The aim of this series of runs is to find the strain along [001] under uniaxial stress at which the minimum direct gap of V2ZnO6 (C2/m) reaches 3.631 eV, within 0.007 eV. Each run is an HSE06 calculation in VASP. The crystal structures used here had already been relaxed with r2SCAN before these calculations were run. The settings available for runs are -2, -1, 0, +1 and +2 %, and each run uses exactly one of them.

The first run, at 0 %, gives 3.680 eV. This is too high, and a single run does not show which way to move, so a second run is made at -1 %, which gives 3.643 eV. Since the last change helped but did not go far enough, the next calculation is placed at -2 %, beyond the previous setting. It gives 3.609 eV. No available setting gives a result within the tolerance of the target. The two neighbouring settings -2 % and -1 % bracket 3.631 eV, and the closer of them, -1 %, gives 3.643 eV. A straight line between their results would reach the target at about -1.4 %.